# Crystals of space group Pmm2 that contain nitrogen: selection of a candidate by maximum zone-centre phonon frequency without LO shift

Calculations with SevenNet-l3i5, performed in SevenNet for one candidate at a time, are used to find which of 15 crystals of space group Pmm2 that contain nitrogen has a maximum zone-centre phonon frequency without LO shift of 630.3 cm⁻¹ to within 10.0 cm⁻¹.

The bulk modulus of each candidate is known from earlier calculations and is listed below.

\begin{tabular}{lr}
\hline
candidate & bulk modulus (GPa) \\
\hline
TiNbN2 & 239.07 \\
Zr2TeN & 125.60 \\
AlIn5As4N2 & 58.27 \\
TiCrN2 & 312.09 \\
VWCN & 367.02 \\
VWN2 & 366.03 \\
ZrTaNb2N4 & 292.69 \\
Zr2HfTiN4 & 250.67 \\
Zr2HfVN4 & 251.89 \\
TiMoN2 & 259.74 \\
TaWCN & 308.50 \\
VMoN2 & 342.37 \\
Zr2HfMoN4 & 266.34 \\
WMoN2 & 340.35 \\
TiVN2 & 283.40 \\
\hline
\end{tabular}

For crystals of space group Pmm2 that contain nitrogen, earlier results indicate that the maximum zone-centre phonon frequency without LO shift is mostly higher where the bulk modulus is higher. This trend is used to choose the next candidate.

Starting with Zr2HfMoN4, one obtains a maximum zone-centre phonon frequency without LO shift of 519.3 cm⁻¹.

Since the result is too low, the search moves to a higher bulk modulus. The candidate VMoN2, whose bulk modulus is 342.37 GPa, gives 625.5 cm⁻¹.

This crystal therefore meets the target of 630.3 cm⁻¹, and the search concludes after two runs.